# Selecting one of the films that contain aluminium by its band gap

A band gap of 3.814 eV, within 0.100 eV, is sought among 9 films that contain aluminium. Candidates are calculated one after another with PBE in Quantum ESPRESSO 7.5. Earlier calculations give the mean nearest-neighbour distance of each candidate. The table below lists them.

| candidate | crystal structure | film | mean nearest-neighbour distance (Å) |
|---|---|---|---|
| AlAs(110) | zinc blende | 16.2 Å | 2.468 |
| LiAlO2(11-20) | R-3m | 8.5 Å | 1.890 |
| TiAl(110) | – | 10 Å, Al at the surface | 2.789 |
| AlNi3Ge2(001) | – | 9 Å, Al at the surface | 2.349 |
| Sc2AlN3(001) | Immm | 9.2 Å | 2.059 |
| Ti2Al3Ir(010) | – | 12 Å, Ir at the surface | 2.686 |
| Li3Al5Ag2(110) | – | 11 Å, Ag at the surface | 2.717 |
| Al4N3F3(100) | C2 | 4.1 Å | 1.874 |
| Al2O3(11-20) | R3m | 6.1 Å | 1.791 |

The search was guided by earlier results for films that contain aluminium. In these, the band gap is mostly smaller where the mean nearest-neighbour distance is larger. The first candidate is AlNi3Ge2(001). Its band gap is 0.000 eV. The result is too low. The next crystal, Al2O3(11-20), has a smaller mean nearest-neighbour distance of 1.791 Å. It yields 3.875 eV. This crystal is therefore the one sought.